Tuning the lattice parameter a of Fe6CuSn4 (R-3m) by pressure

Search for the pressure that brings the lattice parameter a of Fe6CuSn4 (R-3m) to 5.299 Å, within 0.010 Å, using PBEsol calculations in VASP. Possible settings for the runs: 0, 5, 10 and 20 GPa only.

Began at 10 GPa and got 5.173 Å. As the value is too low and pressure usually shortens the lattice parameters, the search moves to 5 GPa. This gives 5.229 Å. Drawing a straight line through the last two points puts the target near −1.3 GPa. The closest setting on offer is 0 GPa. Result: 5.298 Å. Inside the tolerance, so search finished. Total: three runs.